We seek the biaxial strain in the (001) plane at which K2TaVO6 (Amm2) has a density of 5.63 g/cm³, to within 0.01 g/cm³, and we use PET-OMAD-S in UPET 0.3.1 to find it. We can run the calculation only at -2.25, -1.5, -0.75 and 0 %.

At 0 %, the starting point, the calculation yields 5.51 g/cm³.

The value so far is too low. Since stretching a crystal usually lowers its density, the next run moves to −1.5 %, which gives 5.61 g/cm³.

We continue in the same direction, since the last step does not go far enough, and run at −2.25 %. This gives 5.67 g/cm³.

The search ends without a setting inside the tolerance. The results for −2.25 % and −1.5 %, which are adjacent, bracket the target 5.63 g/cm³. Of these, −1.5 % comes closest and gives 5.61 g/cm³. Interpolating linearly between them yields about −1.75 % for the target.